Using PBEsol+D3 in GPAW 26.7.0, we calculate the minimum direct gap of 17 crystals that contain silicon one by one until one reaches 1.66 eV, within 0.20 eV. All structures were first relaxed with PBEsol. Only then were the listed properties calculated, with a different method.

Each candidate's mean atomic mass is known from the start and appears in the following table.

<table>
<tr><th>candidate</th><th>mean atomic mass (u)</th></tr>
<tr><td>SiC (wurtzite)</td><td>20</td></tr>
<tr><td>NaSi2N3 (Cmc2_1)</td><td>20</td></tr>
<tr><td>SiO2 (P6_222)</td><td>20</td></tr>
<tr><td>SiGe5N8 (R-3m)</td><td>36</td></tr>
<tr><td>SiO2 (P3_221)</td><td>20</td></tr>
<tr><td>ZnGa6SiN8 (Pm)</td><td>39</td></tr>
<tr><td>SiC (zinc blende)</td><td>20</td></tr>
<tr><td>Si2GeN4 (Imma)</td><td>26</td></tr>
<tr><td>Si2GeO6 (C222)</td><td>25</td></tr>
<tr><td>SiC (P3m1)</td><td>20</td></tr>
<tr><td>Si5GeN8 (Pm)</td><td>23</td></tr>
<tr><td>SnSiO4 (P2_12_12)</td><td>35</td></tr>
<tr><td>SiO2 (P4_12_12)</td><td>20</td></tr>
<tr><td>SiGeO4 (Cmmm)</td><td>27</td></tr>
<tr><td>SnSiO4 (P2_1)</td><td>35</td></tr>
<tr><td>Si2GeSnO8 (Cmm2)</td><td>31</td></tr>
<tr><td>Ge2SiN4 (P2_1/m)</td><td>33</td></tr>
</table>

Earlier data on crystals that contain silicon show a tendency that helps here. Those with a higher mean atomic mass mostly have a smaller minimum direct gap, and the next candidate is chosen accordingly.

1. The first calculation, for SnSiO4 (P2_1), gives a minimum direct gap of 2.60 eV.
2. That is too high, so the next candidate has a higher mean atomic mass: ZnGa6SiN8, with 39 u. It gives 1.63 eV.

That is within the tolerance of the target, and this crystal is the one we wanted.